Among 13 crystals of three elements, we searched for one with a mean nearest-neighbour distance of 2.382 Å, within 0.030 Å, calculating one candidate at a time with SIESTA 5.4.2 at the LDA level.

For every candidate, the mean atomic mass was available beforehand and is given below.

| candidate | structure | mean atomic mass (u) |
|---|---|---|
| Ti7TaC4 | R3m | 47.0 |
| NbVC | P3m1 | 52.0 |
| GaInSb2 | Pm | 107.0 |
| Ga2TeS | R-3m | 74.8 |
| ZnPb4Se5 | I4/mmm | 128.9 |
| Mg3PH3 | Pm-3m | 15.3 |
| CoRuMo4 | R-3m | 90.6 |
| Ni3Pb2S2 | R-3m | 93.5 |
| Al3Se2S | Cm | 45.2 |
| Al2TeSe2 | R3m | 67.9 |
| ZrHfSe4 | P2/m | 97.6 |
| ReW2O9 | Cmmm | 58.2 |
| CoIr3Si4 | Pm | 93.5 |

The choice among the candidates is guided by earlier results for crystals of three elements, in which a higher mean atomic mass mostly came with a larger mean nearest-neighbour distance. The search starts with ZnPb4Se5, which yields a mean nearest-neighbour distance of 2.787 Å. Being too high, this led us to a candidate with a lower mean atomic mass, namely CoRuMo4 (90.6 u), for which the calculation gives 2.458 Å. A linear estimate from the last two results places the target near a mean atomic mass of 81.8 u. The closest remaining candidate is Ga2TeS, with 74.8 u. It gives 2.705 Å. The result for Ga2TeS runs counter to the rule of thumb and lies further from the target, so the mean atomic mass does not settle the matter by itself. As the result is too high, Al3Se2S was taken next because of its lower mean atomic mass, 45.2 u, and it gives 2.374 Å. With 2.374 Å, Al3Se2S meets the target of 2.382 Å, after four runs.